There are 15 crystals that contain magnesium to choose from. We look for one with an elastic constant C13 of 84.1 GPa, within 3.0 GPa. The elastic constant C13 is calculated with SevenNet-l3i5 in SevenNet, one candidate at a time. The table below lists the mean nearest-neighbour distance of each candidate from earlier calculations.

\begin{tabular}{lrr}
\hline
candidate & structure & mean nearest-neighbour distance (Å) \\
\hline
Mg2ZrHfO6 & P4/mmm & 2.2134 \\
Mg3SiO5 & P4/nmm & 1.8127 \\
Mg2SnPBr3 & P4/mmm & 2.8007 \\
Mg4Sb2O & I4/mmm & 2.3937 \\
Mg14AgSb & P-6m2 & 3.1070 \\
MgIn3 & P4/mmm & 3.2334 \\
Mg5ZnSe6 & R3 & 2.5506 \\
MgHgS2 & P-4m2 & 2.5053 \\
Mg2Mn2Te3Se & P3m1 & 2.8587 \\
Mg4AsBr5 & P-62m & 2.6234 \\
MgRuO3 & R-3 & 2.0229 \\
MgGaN & P4/nmm & 2.0400 \\
MgTe & wurtzite & 2.8181 \\
Mg3AlInO6 & R3m & 1.9651 \\
MgTiInC & P-6m2 & 2.4083 \\
\hline
\end{tabular}

The choice is guided by earlier results for crystals that contain magnesium. In those, the mean nearest-neighbour distance and the elastic constant C13 mostly move in opposite directions. A larger mean nearest-neighbour distance therefore points to a lower elastic constant C13.

We begin with MgTe, which gives 22.7 GPa. This is too low. So we pick a crystal with a smaller mean nearest-neighbour distance: MgGaN, with 2.0400 Å. It gives 52.8 GPa. We are below the target. Next is Mg3SiO5, with a smaller mean nearest-neighbour distance of 1.8127 Å. Its result is 104.6 GPa. Draw a straight line through the last two points. It meets the target at a mean nearest-neighbour distance of about 1.9027 Å. We take Mg3AlInO6, with 1.9651 Å, which gives 85.7 GPa. The value agrees with 84.1 GPa within the tolerance. So this crystal is the one we wanted.